What pressure brings the lattice parameter a of Mg2Pb (antifluorite) to 6.65 Å, within 0.02 Å? This was settled by calculations with MS2, using GPAW. The settings at which runs are possible are limited to 0, 2, 4 and 8 GPa.

The search was started at 0 GPa, where 6.84 Å was obtained. Because the result so far was too high and pressure usually shortens the lattice parameters, 4 GPa was chosen next. It gave 6.65 Å. With this result the target of 6.65 Å is reached within the tolerance, and the search was ended after two runs.